For Sc2Ge2Te5 (P-3m1), the biaxial strain in the (0001) plane was sought at which the volume per atom equalled 29.3 Å³ to within 0.1 Å³. The volume per atom was calculated with rVV10 using Quantum ESPRESSO 7.5. No settings other than -3, -2, -1 and 0 % could be used for the runs.

The first run, at 0 %, gave 29.8 Å³. The current value was too high, and because stretching a crystal usually gives it more volume, the search turned to the side this implied. At -2 % the result was 29.0 Å³. The last two results, joined by a straight line, pointed to roughly -1.2 %. Since -1 % was the nearest available setting, the run was made there, giving 29.4 Å³. This met the target of 29.3 Å³ within the tolerance, and no further runs were made.